### Finding the strain along [001] under uniaxial stress at which In2AsP (P-4m2) has the desired minimum direct gap

The question is at which strain along [001] under uniaxial stress the minimum direct gap of In2AsP (P-4m2) reaches 0.400 eV, within 0.010 eV. I answered it with r2SCAN calculations in VASP. The set of possible settings is fixed: 0, +1.5, +3 and +4.5 %.

The first run, at 0 %, gives 0.528 eV.

The opening run was at the limit of the settings and gave too high a value. All other settings are therefore on the same side, and +3 % came next. It returned 0.398 eV.

The value is acceptably close to 0.400 eV, so no further runs are needed.

Between the calculated points, 0.400 eV would be hit at about +2.95 %.